Calculations with PBE in VASP are used to find, among 13 crystals of four elements, one whose Debye temperature is 390.95 K within 20.00 K. Candidates are taken one at a time.

Earlier calculations provide the mean nearest-neighbour distance of every candidate, as listed in the following table.

| candidate | mean nearest-neighbour distance (Å) |
|---|---|
| AlGaIn2S6 (R3) | 2.44 |
| ZnCd3TeSe3 (R3m) | 2.60 |
| LiInTeO (Pmm2) | 2.32 |
| AlAgRhRu (F-43m) | 2.68 |
| Li4PbSe2I2 (P4/mmm) | 2.70 |
| ZnCd2HgS4 (P3m1) | 2.49 |
| MgZnCdTe3 (P3m1) | 2.76 |
| Li2NbVO6 (R-3) | 1.92 |
| MgZn2CdSe4 (P-42m) | 2.53 |
| BaLaGaO4 (I4mm) | 2.18 |
| Ga3SbAsP (Imm2) | 2.49 |
| Zn2CdHgS4 (Cm) | 2.41 |
| Si2Ge3SnN8 (Pm) | 1.81 |

Among crystals of four elements, a larger mean nearest-neighbour distance has mostly gone with a lower Debye temperature in earlier results, and the choice of candidates is guided by this. Beginning with ZnCd2HgS4, the result is 216.90 K. Too low, so the search moves to a smaller mean nearest-neighbour distance. BaLaGaO4, at 2.18 Å, yields 380.89 K. Being within the tolerance, this crystal satisfies the search, and no further candidates are examined.